Calculations with PBEsol in the unnamed code were used to find the biaxial strain in the (100) plane at which the maximum zone-centre phonon frequency without LO shift of ZnHg2Te3 (C2) came to 197.6 cm⁻¹, to within 0.4 cm⁻¹. Runs were available for -2, -1, 0, +1 and +2 %, and only for these.

The search began at 0 %, which gave 196.9 cm⁻¹.

Since the result was too low and a single run gave no direction, a second run followed at -1 %. The result was 198.9 cm⁻¹. For the target of 197.6 cm⁻¹, the search stopped at the neighbouring settings -1 % and 0 %, whose results lay on opposite sides of it and outside the tolerance. Of these, 0 % came closer, with 196.9 cm⁻¹. A straight-line estimate between the two gave about -0.3 %.